This search uses MEAM in LAMMPS to find the thickness of a film with (10-10) faces at which Pt (hcp) reaches a surface energy of 1.532 J/m² within 0.020 J/m². Runs were not possible at arbitrary settings. We could use 4.8, 7.2, 9.6 and 12 Å and no others.

Our first calculation is at 4.8 Å. The result is 1.285 J/m².

With the starting setting at one extreme and its result too low, the remaining options all lay in one direction. Following that direction, 9.6 Å was run next and gave 1.536 J/m².

The result at 9.6 Å, 1.536 J/m², is within the tolerance, so we stop here.